Mn3Fe9Co4 (Pmmm): locating a target uniaxial stress as a function of strain along [001] under uniaxial stress

This search addresses the strain along [001] under uniaxial stress at which Mn3Fe9Co4 (Pmmm) attains a uniaxial stress of 0.268 GPa (tolerance 0.060 GPa), using SevenNet 0.13.0 at the SevenNet-l3i5 level. Calculations were restricted to -1.5, -0.75, +0.75 and +1.5 %.

At +1.5 %, a value of 0.567 GPa is obtained. The value obtained so far was too high. Since more stretching needs more tensile stress, the search was moved to -0.75 %, where -0.330 GPa was obtained.

The target is estimated at roughly +0.75 % by a straight line through the last two points. The calculation is performed at the nearest available setting, +0.75 %, giving 0.288 GPa. The result falls within the tolerance, and the search was terminated at this point.